Target: a band gap of 3.47 eV, within 0.10 eV. Candidates: 11 crystals with the zinc-blende structure. Each is calculated with BLYP in VASP 6.6.1, one at a time. The volume per atom of each candidate is known from earlier calculations:

```
candidate,volume per atom (Å³)
GaAs,25.28
BN,6.06
BAs,14.54
MgO,12.40
ZnS,21.28
YSe,34.20
BP,12.12
BeSe,18.03
SiGe,23.24
AlSb,31.74
BeS,14.93
```

Earlier results for crystals with the zinc-blende structure show that those with a larger volume per atom mostly have a smaller band gap. This guides the choice.

1. The search begins with BeSe. The calculated band gap is 3.01 eV.
2. To bring the value up, a crystal with a smaller volume per atom is chosen. This is BeS (14.93 Å³), which gives 3.49 eV.

This crystal is the one that was looked for.